For Ta2PtWSi4 (Pm), we seek the share of Si replaced by Ge at which the lattice parameter a comes to 4.7843 Å within 0.0050 Å, using PET-OMat-S calculations in UPET 0.3.1. Calculations are available only at 0, 25, 50, 75 and 100 %, so the answer must be chosen from these settings.

Starting at 50 % gives 4.8476 Å. With the value above the target and no slope available from one run, a second run is made at 25 %, giving 4.8466 Å. Still short of the target, the search continues in the same direction at 0 %, which yields 4.7838 Å. The result is within the tolerance, which ends the search after three runs.